We looked for a mean nearest-neighbour distance of 2.17 Å, within 0.02 Å, among 12 crystals of four elements. One candidate at a time was calculated with r2SCAN in the unnamed plane-wave code.

The candidates and their known mean atomic mass are listed below.

```
candidate   structure  mean atomic mass (u)
Cs2PdI2Br4     I4/mmm                 105.1
AlFe6SnC2       Fm-3m                  50.5
ZrHf2TiO8        Pmm2                  52.0
Al6SbAs3P2       P3m1                  47.5
RbCuAgBr4    P4_2/mmc                  82.4
AlGa3SbP3        Pmm2                  56.4
Tl2CuAuO2        C2/m                 116.9
Ti2Fe4SnC      P4/mmm                  56.2
Zn2GaIn3O8       R-3m                  48.1
TiNbPtRu         P4mm                 109.2
Al3InSb3As        R3m                  79.5
BaNaNb2O6      P4/mmm                  44.2
```

Earlier results for crystals of four elements show that those with a higher mean atomic mass mostly have a larger mean nearest-neighbour distance. This trend guides the choice of candidates.

Ti2Fe4SnC was calculated first and gave a mean nearest-neighbour distance of 2.44 Å. Since the value was above the target, we chose a crystal with a lower mean atomic mass. The choice was BaNaNb2O6, at 44.2 u, which gave 2.18 Å. It is therefore the crystal that was looked for. The search required two runs.